For ZnF2 (rutile), the share of Zn replaced by Mg is changed until the band gap comes to 7.130 eV, within 0.200 eV. Method: HSE06@PBE. Program: GPAW. Geometries were not relaxed here. They were taken from a relaxation with PBEsol. Runs are available only at 0, 25, 50, 75 and 100 %.

First run: 25 %, giving 6.614 eV. The value is below the target. With one run the direction is not known, so the second run is at 75 %. Result: 8.120 eV. The last two runs, joined by a straight line, point to about 42 %. The closest available setting is 50 %, which gives 7.264 eV. This is within the tolerance. The search ends.